The strain along [110] under uniaxial stress that brings AlN (rock salt) to a chosen minimum direct gap

This search looks for the strain along [110] under uniaxial stress that gives AlN (rock salt) a minimum direct gap of 5.940 eV, within 0.006 eV. Each run is a calculation with LDA in PySCF. Before these calculations, the structures had already been relaxed with HSE06. The calculations could be run only at -3, -2, -1 and 0 %.

At 0 %, the first calculation yields 5.856 eV. The first result, from an end of the range, was too low. All remaining settings lie on one side of it. The next choice is -2 %. That run returns 5.938 eV. This meets the target closely enough, and the search ends.